A screen of crystals of space group Pmm2 for a desired estimated Vickers hardness

The aim is to identify, among 11 crystals of space group Pmm2, one with an estimated Vickers hardness of 5.27 GPa within 0.20 GPa, and to this end the candidates are calculated one at a time with r2SCAN in the unnamed plane-wave code. For each of the candidates, the bulk modulus is known from previous calculations, as summarised in the table that follows.

\begin{tabular}{lr}
\hline
candidate & bulk modulus (GPa) \\
\hline
Si7C & 109.22 \\
Si7Sn & 87.04 \\
Al5InAs6 & 72.65 \\
In6Sb3AsP2 & 52.16 \\
Al3In3Sb2AsP3 & 63.50 \\
AlGaSbP & 68.38 \\
GaInAsP & 70.03 \\
Si7Ge & 94.03 \\
GaIn5N6 & 145.45 \\
Ga6Sb3AsP2 & 65.38 \\
Al5InP6 & 86.52 \\
\hline
\end{tabular}

Among crystals of space group Pmm2, a higher bulk modulus has mostly gone together with a higher estimated Vickers hardness in earlier results, which provides a guide for the search.

The search opens with Si7Sn, for which the estimated Vickers hardness comes to 9.08 GPa. The result lies above the target, so the next candidate should have a lower bulk modulus. This is In6Sb3AsP2, whose bulk modulus is 52.16 GPa, and it yields 3.89 GPa. A linear estimate based on the last two results suggests a bulk modulus of about 61.43 GPa. Of the remaining crystals, Al3In3Sb2AsP3 (63.50 GPa) lies nearest to this, and its result is 5.21 GPa. The search therefore ends with this crystal, which matches the target of 5.27 GPa after three runs.